**Selecting from crystals that contain titanium by transverse speed of sound**

Among 13 crystals that contain titanium, one with a transverse speed of sound of 4.624 km/s, within 0.100 km/s, is sought. The transverse speed of sound is obtained with MACE-MPA-0 in MACE, one candidate per run.

Earlier calculations provide the volume per atom of all candidates. They are collected in the table below.

| candidate | structure | volume per atom (Å³) |
|---|---|---|
| ZrTi2MoC4 | C2/m | 10.960 |
| Ti2Ta2AlRu5 | Amm2 | 14.880 |
| TiSi2GeO8 | Imm2 | 9.092 |
| HfTiN2O | I4mm | 15.931 |
| Ti5Ni4Pt4Ge3 | Pm | 14.616 |
| TiAlCuAg | P4mm | 15.291 |
| TiMnCu2S4 | I-42m | 19.578 |
| TiTaNb2Ru4 | Amm2 | 15.767 |
| TiCrCN | Cm | 8.751 |
| ZrTiCr2N4 | P2/m | 9.692 |
| Ti2TaN3 | Cm | 10.172 |
| NdTiSO2 | P4/mmm | 15.108 |
| Ti2MnAl2FePd2 | P-4m2 | 13.838 |

The candidates are crystals that contain titanium. For such crystals that contain titanium, earlier results link a larger volume per atom with a lower transverse speed of sound in most cases. The choice relies on this link.

The search starts with HfTiN2O, which gives 2.613 km/s. Since the value is below the target, a crystal with a smaller volume per atom is chosen next. This is Ti2TaN3 (10.172 Å³), which gives 4.063 km/s. Below target. Next is TiCrCN, chosen for its smaller volume per atom (8.751 Å³), with the result 4.677 km/s. This crystal is the one that was looked for, and the search ends here.